**Searching among crystals of space group P4mm for a chosen density**

The task is to find, among 11 crystals of space group P4mm, one whose density equals 5.71 g/cm³ to within 0.10 g/cm³. Candidates are calculated one after another with LDA, using CP2K 2026.2. As a guide, the following table gives the mean atomic mass of each crystal, already known.

```
candidate  mean atomic mass (u)
Y2ScAlN4                   38.2
ScBiO3                     60.4
CaSnI2F2                   75.1
CaZnSnO3                   45.4
CuSn3O4                    60.5
Ti2InAg                    79.6
ZrTiGe2O6                  38.0
BiFeO3                     62.6
PbZrO3                     69.3
CaCdSnO3                   53.2
AgSn                      113.3
```

The choice of candidates is guided by a trend seen in earlier results for crystals of space group P4mm, in which a higher mean atomic mass is mostly accompanied by a higher density.

Calculated first, BiFeO3 has a density of 8.27 g/cm³.

The result exceeds the target, and the search turns to a lower mean atomic mass. The choice is ZrTiGe2O6, at 38.0 u, which yields 5.07 g/cm³.

A linear estimate from the last two results gives a mean atomic mass of about 42.9 u. CaZnSnO3 is nearest among those left. Its mean atomic mass is 45.4 u, and it gives 5.11 g/cm³.

The last result lies below the target, which points to a crystal with a higher mean atomic mass. CaCdSnO3, at 53.2 u, produces 5.71 g/cm³.

That matches the target of 5.71 g/cm³, so this crystal is the one being looked for.